Target mean nearest-neighbour distance for WMoSi3Ge (Amm2): a scan over strain along [100] under uniaxial stress

We seek the strain along [100] under uniaxial stress for which the mean nearest-neighbour distance of WMoSi3Ge (Amm2) equals 2.6130 Å within 0.0005 Å. The calculations are done with PBE using VASP. Runs were possible only at the settings 0, +1, +2 and +3 %.

At 0 %, the calculation yields 2.6224 Å. Since the first setting lies at one end of the range, a result that is too high leaves only one side open. The search moves to +2 %. This run gives 2.6164 Å. The last two runs suggest, on a straight line, a setting of about +3.1 %. The closest available choice is +3 %, which gives 2.6127 Å. The result falls within the tolerance. In total, the search took three runs.